We look for the thickness of a film with (001) faces that gives ScN (rock salt) a band gap of 0.45 eV, to within 0.01 eV. Each run is an r2SCAN calculation in VASP. The structures were relaxed beforehand with PBE, a different method. We may pick from 6.8, 9, 11.3 and 13.6 Å. No other setting can be run.

At 13.6 Å, the first run gives 0.34 eV. Because the first run sat at the end of the range and came out too low, only one side can be searched. 9 Å is tried next. It yields 0.45 eV. It meets the tolerance. In total the search took two runs.